For SiO2 (P6_322), the share of Si replaced by Sn is changed until the volume per atom is 23.72 Å³, within 0.40 Å³. All runs are done with PBEsol in GPAW. Only the values 0, 25, 50, 75 and 100 % can be sampled in the calculations.

The starting point is 75 %. It gives 21.36 Å³. The value is too low. With one run, the direction is not yet known. A second run at 100 % gives 23.81 Å³. This value is close enough to the target. The search is complete after two runs.